Among 11 crystals that contain scandium, we look for one whose density comes to 6.277 g/cm³, allowing 0.080 g/cm³. The density is obtained with r2SCAN in VASP, candidate by candidate.

The following table gives the mean atomic mass, known already, for all candidates.

| candidate | structure | mean atomic mass (u) |
|---|---|---|
| YSc3ZrHfO10 | Cm | 40.8 |
| ScIn3N4 | P3m1 | 55.7 |
| YScInN3 | P3m1 | 48.5 |
| Sc3InC | Pm-3m | 52.3 |
| Sc3Al3Ga2B4N12 | P3 | 23.6 |
| ScAlN2 | P4/nmm | 25.0 |
| Sc3AlIn2N6 | Cm | 39.6 |
| LaSc4InN6 | C2/m | 43.1 |
| Sc2Hf2O7 | Fd-3m | 50.8 |
| Sc4GaN5 | R-3m | 32.0 |
| Sc3PbC | Pm-3m | 70.8 |

Previous results for crystals that contain scandium indicate that a higher mean atomic mass mostly comes with a higher density. Candidates are chosen with this in mind.

1. Calculated first, Sc3Al3Ga2B4N12 has a density of 3.980 g/cm³.
2. Being too low, the value points to a higher mean atomic mass. Accordingly, ScIn3N4 (55.7 u) is calculated next, giving 6.030 g/cm³.
3. Since the value falls short of the target, the search moves to Sc3PbC, whose mean atomic mass of 70.8 u is higher. Its result is 6.226 g/cm³.

The crystal sought is therefore this one, found within the tolerance of the target after three runs.